Problem: find the share of Cd replaced by Zn for which the lattice parameter a of CdTe (rock salt) is 5.9294 Å, within 0.0200 Å. Method: calculations with r2SCAN, carried out in VASP. We are restricted to runs at 0, 25, 50, 75 and 100 %.

The first run, at 75 %, gives 5.8329 Å.

The value is below the target. With only one run, the direction is not yet known, so we try 50 % as well and obtain 5.9276 Å.

That result is close enough to 5.9294 Å, and the search stops after two runs.